The question here is at which pressure the mean nearest-neighbour distance of Ti3GeC2 (P6_3/mmc) reaches 2.202 Å, within 0.001 Å. We answer it with r2SCAN calculations in VASP. Runs can only be done at the following settings: 0, 1.5, 3 and 4.5 GPa.

We start at 1.5 GPa and get 2.212 Å. Running 3 GPa next gives 2.207 Å. The choice of side comes from the fact that pressure usually brings the atoms closer together, and the value before it was too high.

From a straight line through the last two points, the target should be at roughly 4.5 GPa. At 4.5 GPa, the nearest setting, we get 2.202 Å. This falls inside the tolerance, so the search is finished.